PET-OMAD-S calculations with UPET locate the biaxial strain in the (0001) plane giving SiO2 (P6_222) an in-plane stress of 3.4 GPa (tolerance 0.3 GPa). Calculations are available only at -2.4, -1.2, +1.2 and +2.4 %.

The first run, at -2.4 %, gives -3.2 GPa. The current value is too low, and more stretching needs more tensile stress. The search therefore moves to -1.2 %, with -1.6 GPa. Linear estimation puts the target at about +2.5 %. The nearest setting available is +2.4 %, giving 3.3 GPa. This is within tolerance of the target, and no further runs are needed.